Using PBE in the unnamed plane-wave code, we go through 10 crystals with the zinc-blende structure one by one, looking for a volume per atom of 11.11 Å³ within 0.50 Å³. The following table gives the known mean atomic mass of each candidate.

```
candidate,mean atomic mass (u)
HgO,108.29
NiO,37.35
BN,12.41
IrS,112.14
PtSe,137.03
BeMo,52.48
NaF,20.99
SrHf,133.06
WO,99.92
CeC,76.07
```

For crystals with the zinc-blende structure, earlier calculations suggest that the mean atomic mass and the volume per atom tend to rise together: a higher mean atomic mass mostly means a larger volume per atom. That guides which candidate to try.

1. We start with CeC, which gives a volume per atom of 20.71 Å³.
2. The result is too high, so the next mean atomic mass should be lower. NiO has 37.35 u. It gives 11.25 Å³.

This crystal meets the requirement, which finishes the search after two runs.